To find a Young's modulus of 108.89 GPa, within 2.00 GPa, among 10 crystals that contain copper, we evaluate the candidates one at a time with EAM in LAMMPS. For each candidate, earlier calculations already provide the volume per atom. The following table summarises these values.

| candidate | volume per atom (Å³) |
|---|---|
| AlCu2Ag2 (R3m) | 15.15 |
| CuAuPd (P2/c) | 14.72 |
| Cu3Ag3Au2 (P4mm) | 15.19 |
| Co5CuAg2 (P3m1) | 12.92 |
| CoCuAg2 (P4mm) | 14.54 |
| Cu2AgPt (P2/m) | 13.65 |
| Co2NiCu (P2/m) | 11.23 |
| CuAgPt (P3m1) | 14.37 |
| Ti2Al2Cu (R3m) | 16.39 |
| ZrCu6W (Pmm2) | 13.15 |

Earlier results indicate that, within crystals that contain copper, the Young's modulus is mostly lower where the volume per atom is larger. This trend guides the selection.

A calculation for Cu3Ag3Au2, the first candidate, yields 95.62 GPa.

Since the value is too low, the search moves to CoCuAg2, whose volume per atom is smaller at 14.54 Å³. Its result is 109.73 GPa.

This crystal is the one the search looks for, so the search ends.